### Which of the crystals of three elements reaches the wanted formation energy?

This report follows a search among 11 crystals of three elements. The target is a formation energy of −0.454 eV/atom within 0.070 eV/atom, and we calculate each candidate with PBEsol in Quantum ESPRESSO 7.5.

The candidates and their mean nearest-neighbour distances, known from earlier calculations, appear in the table.

| candidate | structure | mean nearest-neighbour distance (Å) |
|---|---|---|
| Hg4Te3Se | P-43m | 2.74 |
| Ta3W2N5 | P-6m2 | 2.20 |
| MgSnO3 | R32 | 2.05 |
| Cu2HgBr4 | I-42m | 2.45 |
| TaNbN | P3m1 | 2.15 |
| Hf2SO | P-6m2 | 2.41 |
| TiMoN2 | Cc | 2.13 |
| Ti4Au3Ir | P4/mmm | 2.72 |
| RuWN | P4/nmm | 2.29 |
| ScZr3N | Cmcm | 2.37 |
| Li3ClO | Pm-3m | 2.08 |

Earlier results for crystals of three elements show that those with a larger mean nearest-neighbour distance mostly have a higher formation energy, and this guides the choice.

1. Our first calculation, for Hg4Te3Se, yields a formation energy of −0.132 eV/atom.
2. Too high. We therefore turn to Ti4Au3Ir, whose mean nearest-neighbour distance is smaller at 2.72 Å, and obtain −0.463 eV/atom.

After two runs, Ti4Au3Ir gives −0.463 eV/atom and meets the target.